**Share of Li replaced by Na and the lattice parameter c of LiGe2N3 (Cmc2_1)**

Target: a lattice parameter c of 5.123 Å ± 0.004 Å for LiGe2N3 (Cmc2_1). Setting varied: share of Li replaced by Na. Method: PBEsol in VASP 6.6.1. Runs are available only at 0, 25, 50, 75 and 100 %.

We begin at 75 % and obtain 5.113 Å. Since the result lies below the target and the direction of change is not yet known, a second run follows at 100 %: 5.131 Å. Between the adjacent settings 75 % and 100 % the result crosses 5.123 Å, yet neither run is within the tolerance. Of the two, 100 % is closer, giving 5.131 Å. A linear estimate puts the crossing at about 89 %.